We want to find the pressure at which Si3N4 (P6_3/m) has a band gap of 4.298 eV, give or take 0.006 eV. To find it, we run PBE in the unnamed plane-wave code. We can only run the calculation at a fixed set of settings, namely 0, 3, 6 and 9 GPa.

Starting at 0 GPa, the result is 4.253 eV. So the opening run was at the edge of the range, and it gave too low a value. There is no room to go further out, which means every remaining candidate is on one side. We take 6 GPa next and get 4.337 eV. If we draw a straight line through the last two runs, it reaches the target at about 3.2 GPa. The nearest setting we can use is 3 GPa, and that gives 4.297 eV. This result is within the tolerance, which ends the search.